We search for the biaxial strain in the (001) plane that sets the in-plane stress of Cr2Tl (I4/mmm) to −2.19 GPa within 0.60 GPa. Each run uses PET-MAD-S 1.6 in UPET. Calculations are available only at -3, -1.5, +1.5 and +3 %.

We begin with +3 %, which gives 6.34 GPa. The current result is too high. It is known that more stretching needs more tensile stress. This points to +1.5 %, which yields 3.00 GPa. We draw a straight line through the last two results. It reaches the target at about −0.8 %. At −1.5 %, the nearest option, we obtain −2.46 GPa. The search is complete after three runs, as this result lies within the tolerance.

The runs described above are collected below in the order performed.

```
strain (%)  in-plane stress (GPa)
3                            6.34
1.5                          3.00
−1.5                        −2.46
```